At what biaxial strain in the (001) plane does the density of CaF2 (rutile) reach 2.64 g/cm³, within 0.01 g/cm³? Calculations with PW91 in SIESTA 5.4.2 answer this. Only 0, +1.2, +2.4 and +3.6 % are open to calculation.

We start at 0 % and get 2.68 g/cm³.

So far the result is too high. We know that stretching a crystal usually lowers its density. That points to +1.2 %, which gives 2.64 g/cm³.

The target is 2.64 g/cm³, and this result lies within the tolerance. We stop here.